Using PBE+D3(BJ) in VASP 6.6.1, we search for the pressure at which the mean nearest-neighbour distance of W3MoSe8 (Pmm2) lies within 0.0020 Å of 2.5176 Å. In this exercise the calculations can be carried out only at the settings 0, 1.5, 3 and 6 GPa, so the answer must be chosen from among these values.

The first run, at 3 GPa, gives 2.5222 Å. So far the value is too high. Since pressure usually brings the atoms closer together, the next setting should lie on the side that corrects this, and we therefore try 6 GPa, which gives 2.5123 Å. No available setting meets the tolerance. The target of 2.5176 Å lies between the results for the neighbouring settings 3 GPa and 6 GPa, but both miss it by too much. Of the two, 3 GPa comes closest, giving 2.5222 Å, and a straight-line interpolation between them places the target at about 4.4 GPa.